Target: a volume per atom of 28.2 Å³, within 0.7 Å³. Candidates: 9 crystals that contain phosphorus. Each is calculated in turn with PBE in VASP 6.6.1. Known mean atomic mass for each candidate:

| candidate | mean atomic mass (u) |
|---|---|
| B3AsPN (P3m1) | 25.39 |
| Al3BP2N2 (Pm) | 22.71 |
| InTlAsP (Pmm2) | 106.27 |
| ZnSnPF (P4/mmm) | 58.52 |
| YAl3P3N (Cm) | 34.60 |
| SiPN3 (Amm2) | 20.22 |
| Ca4SbPO (I4mm) | 47.01 |
| SnPbPCl (P2/m) | 98.08 |
| Mg2PBr (R-3m) | 39.87 |

In earlier data on crystals that contain phosphorus, candidates whose mean atomic mass is higher mostly also have a volume per atom that is larger. The next pick relies on this.

The search starts with ZnSnPF. The result is 19.5 Å³. Too low, so the search moves to a higher mean atomic mass. SnPbPCl has 98.08 u and gives 27.7 Å³. This is the one that was looked for, with the target of 28.2 Å³ met.